The question addressed here is what share of Cd replaced by Hg gives CdTe (zinc blende) a density of 6.23 g/cm³, allowing a deviation of 0.10 g/cm³. It is answered by calculations with PET-MAD-S 1.6 in UPET 0.3.1. Runs can be carried out at 0, 25, 50, 75 and 100 % and at no other settings.

At 50 %, the initial calculation yields 6.67 g/cm³. A second run at 75 % is needed to find the direction, since the value so far is too high. It returns 7.17 g/cm³. Fitting a straight line to the two most recent points suggests about 28 %. The closest setting that can be used is 25 %, where the result is 6.17 g/cm³. At 25 %, the result of 6.17 g/cm³ is close enough to 6.23 g/cm³, and the search is complete.